### Reaching a chosen mean nearest-neighbour distance in ReMoP2Cl2 (P-6m2) by adjusting pressure

Our aim is to tune the pressure until the mean nearest-neighbour distance of ReMoP2Cl2 (P-6m2) equals 2.478 Å within 0.001 Å, with every step computed using LDA in SIESTA 5.4.2. For this question we are restricted to runs at 0, 1, 2, 3 and 4 GPa.

The search opens with a run at 0 GPa, and the result is 2.485 Å.

The result up to this point is too high. It is known that pressure usually brings the atoms closer together, so the setting has to be shifted accordingly, and with 2 GPa the calculation gives 2.477 Å.

That is within the tolerance around the target of 2.478 Å, which brings the search to an end.

The runs, interpolated, put the setting for exactly 2.478 Å at approximately 1.75 GPa.